I wanted to find the biaxial strain in the (0001) plane at which Ca2AlCd2As (P-6) had a volume per atom of 24.34 Å³, to within 0.03 Å³, and ran PET-OMat-S calculations in UPET to find it. The set of settings open to calculation was -1, -0.5, 0, +0.5 and +1 %, and nothing else.

At +1 %, the first result was 24.56 Å³. Since stretching a crystal usually gives it more volume and the current value was too high, the next run went to +0.5 %. That run gave 24.44 Å³. From a linear estimate based on the last two runs, the target lay at about +0.08 %. I used 0 %, the nearest setting available, and got 24.32 Å³. That was within the tolerance of the target, so the search stopped there.